The aim is to find the biaxial strain in the (001) plane at which CsBrF (I4/mmm) has a minimum direct gap of 2.470 eV, to within 0.006 eV. Calculations were carried out with PBE in SIESTA 5.4.2. Only the following settings can be computed: -1.5, -0.75, 0, +0.75 and +1.5 %.

The value obtained at +0.75 %, the starting point, is 2.500 eV.

A second run at 0 % is needed to find the direction, since the value so far is too high. It returns 2.473 eV.

As this lies within the tolerance around the target value, 2.470 eV, the search stops here after two runs.